### Biaxial strain in the (001) plane needed to reach a target strain normal to the plane for Cd3Au (Cu3Au type)

Goal: find the biaxial strain in the (001) plane at which Cd3Au (Cu3Au type) has a strain normal to the plane of 1.21 % within 0.20 %, using PBEsol calculations in VASP. Sampling is restricted to -1.6, -0.8, +0.8 and +1.6 %, with nothing in between.

Starting at +1.6 % yields −2.57 %. Next is +0.8 %, chosen because a crystal that is stretched in a plane usually gets thinner across it and the value so far is too low. It gives −1.39 %.

From the last two results, a straight line suggests roughly −0.96 %. The nearest choice is −0.8 %, which gives 1.18 %. The target of 1.21 % is met within the tolerance, and the search is complete after three runs.